This study searches among 9 crystals of three elements for one with a formation energy of −2.8820 eV/atom, to within 0.1000 eV/atom, calculating candidates one by one with MACE-MPA-0 in MACE.

The mean atomic mass is already known for each candidate and is listed in the following table.

| candidate | structure | mean atomic mass (u) |
|---|---|---|
| Zr5TiN6 | C2/m | 49.00 |
| ZrSiO4 | I-4m2 | 30.55 |
| Ga8AsP7 | R3 | 53.10 |
| AlFe2Mo | Heusler | 58.66 |
| Ta5VN3 | Cm | 110.86 |
| Cd4Sb2O | I4/mmm | 101.31 |
| ZrRuN2 | R-3m | 55.08 |
| Ti3NbO8 | Cmmm | 30.37 |
| YbZrSi2 | Amm2 | 80.11 |

Among crystals of three elements, a higher mean atomic mass has mostly gone together with a higher formation energy in earlier results, and the search uses this as a guide.

The first calculation, for YbZrSi2, yields a formation energy of −0.6366 eV/atom.

The result lies above the target, so the next choice is Ti3NbO8, with a lower mean atomic mass of 30.37 u. This gives −2.8315 eV/atom.

This crystal meets the requirement, and the search is complete after two runs.